I tried to determine the biaxial strain in the (010) plane at which Ba2ScNbO6 (Amm2) reaches a volume per atom of 14.373 Å³, allowing a deviation of 0.050 Å³. All runs were done with PET-OMat-S in UPET 0.3.1. Only -4.5, -3, -1.5 and 0 % could be used as settings in my runs.

At -4.5 %, where I began, the value came out as 13.795 Å³. Because stretching a crystal usually gives it more volume, and my value was too low, I tried -3 % next and obtained 14.092 Å³. A straight line through the last two runs reaches the target at about -1.6 %. The nearest setting I could use was -1.5 %, and it gave 14.397 Å³. Because this result is within the tolerance of the target, I did not need any further runs.

For reference, the table gives each of these runs in the sequence I ran them.

| strain (%) | volume per atom (Å³) |
|---|---|
| -4.5 | 13.795 |
| -3 | 14.092 |
| -1.5 | 14.397 |